The question here is which share of Al replaced by Ga gives Al2AsP (P-4m2) a mean nearest-neighbour distance of 2.3915 Å, within 0.0020 Å, and we settled it with GFN1-xTB calculations in tblite 0.8.0. The available runs are restricted to 0, 25, 50, 75 and 100 %, and intermediate settings were not computed.

The first run, at 50 %, gives 2.4040 Å. This is too high, and since one run does not show which way to go, we made a second run at 25 %, which gives 2.3961 Å. A straight line through the last two runs reaches the target at about 10 %. The nearest available setting is 0 %, which gives 2.3921 Å. The target, 2.3915 Å, is thus reached within the tolerance after three runs, and the search ends.

All of these runs are collected in the following table in the order in which they were carried out.

```
share replaced (%)  mean nearest-neighbour distance (Å)
50                                               2.4040
25                                               2.3961
0                                                2.3921
```